**Finding the biaxial strain in the (100) plane at which Ga2PN (Pm) reaches a target volume per atom**

We now ask at which biaxial strain in the (100) plane the volume per atom of Ga2PN (Pm) reaches 15.034 Å³, to within 0.040 Å³, and we answer this with calculations using MACE-MPA-0+D3(BJ) in MACE 0.3.16. We should keep in mind that runs are possible only at -2, -1, 0, +1 and +2 %.

We begin at 0 %, where the calculation yields 15.380 Å³.

So far the result is too high. Physics tells us that stretching a crystal usually gives it more volume, and following that hint we move to −2 %, where the value comes out at 15.036 Å³. The result therefore lies close enough to the target of 15.034 Å³, and we stop after two runs.